Task: set the share of Ru replaced by Co so that the density of AlRu (CsCl type) is 6.81 g/cm³, within 0.08 g/cm³. Method: RPBE. Program: GPAW. Only the settings 0, 25, 50, 75 and 100 % can be computed.

Run 1 is at 100 %. It gives 5.98 g/cm³. The first run used a setting at one end of the range. Its value was too low. Only settings on one side remain. The next run uses 75 %. It gives 6.42 g/cm³.

The last two runs define a straight line. It meets the target near 53 %. The closest setting is 50 %, which gives 6.84 g/cm³. The target 6.81 g/cm³ is met within the tolerance. The search ends here.